Setting the share of B replaced by Al for a target lattice parameter a in BP (zinc blende)

Which share of B replaced by Al brings the lattice parameter a of BP (zinc blende) to 5.06 Å, give or take 0.09 Å? Runs with r2SCAN in GPAW 26.7.0 settle it. The available runs cover 0, 25, 75 and 100 % and nothing in between.

Starting from 25 %, the calculation gives 4.80 Å.

To see which way the value moves after a first result that is too low, we add a run at 75 % and obtain 5.26 Å.

Between 25 % and 75 %, neighbours among the available settings, the results bracket the target of 5.06 Å without either landing inside the tolerance. 75 % comes closest, at 5.26 Å. Linear interpolation places the target at about 53 %.